Goal: find one of 9 films that contain niobium with a work function of 3.373 eV, within 0.040 eV. Candidates are calculated one by one with WC in SIESTA. Earlier calculations give the mean nearest-neighbour distance of every candidate. The values are listed below.

```
candidate,crystal structure,film,mean nearest-neighbour distance (Å)
Nb3GaSi3As2(100),–,"10 Å, Ga at the surface",2.58
Nb3Si3GeAs2(100),–,"10 Å, Ge at the surface",2.58
Nb3Si3SnAs2(100),–,"10 Å, Sn at the surface",2.59
Nb5Re2Mo3(100),–,"8 Å, Re at the surface",2.65
NbMo(100),–,"8 Å, Mo at the surface",2.67
Ta2Nb5Mo3(100),–,"8 Å, Ta at the surface",2.69
NbW(100),Cmmm,6.4 Å,2.65
Nb5W2Mo3(100),–,"8 Å, W at the surface",2.67
NbSiAs(100),–,"10 Å, As at the surface",2.58
```

The choice follows a trend seen in earlier results for films that contain niobium. When the mean nearest-neighbour distance is larger, the work function is mostly smaller.

We start with Nb3Si3GeAs2(100). It gives 4.330 eV. This is too high. So a crystal with a larger mean nearest-neighbour distance is next: NbMo(100), with 2.67 Å. It gives 3.353 eV. The target is met by NbMo(100), with 3.353 eV, after two runs.